For TiRu2WO8 (Cmm2), I need the share of O replaced by F that brings the lattice parameter a to 6.6795 Å, within 0.0020 Å. The runs use PET-MAD-S 1.6 in UPET 0.3.1. I have no settings other than 0, 3.12, 6.25 and 12.5 % to work with.

The first run, at 0 %, gives 6.6856 Å. Since the first run sat at an extreme setting and gave too high a value, only one direction is left to search. The next run used 3.12 %. It gave 6.6798 Å. That meets the target: 3.12 %, with 6.6798 Å.